**Finding the thickness of a film with (311) faces that gives Ag (fcc) a set mean nearest-neighbour distance**

The mean nearest-neighbour distance of Ag (fcc) depends on the thickness of a film with (311) faces. We look for the setting that gives 2.8019 Å, within 0.0030 Å. Each run uses PBEsol in the unnamed code. We restrict the search to the settings we can compute, which are 4.9, 7.3, 9.8 and 12.2 Å.

The search starts at 7.3 Å, with a result of 2.7957 Å. The result lies too low. A single run cannot show the trend. We test 12.2 Å and get 2.8164 Å. Between 7.3 Å and 12.2 Å the value crosses the target. At 9.8 Å, inside this range, we find 2.8035 Å. This meets the target of 2.8019 Å. The search ends.

For reference, the table collects all runs in order.

<table>
<tr><th>thickness (Å)</th><th>mean nearest-neighbour distance (Å)</th></tr>
<tr><td>7.3</td><td>2.7957</td></tr>
<tr><td>12.2</td><td>2.8164</td></tr>
<tr><td>9.8</td><td>2.8035</td></tr>
</table>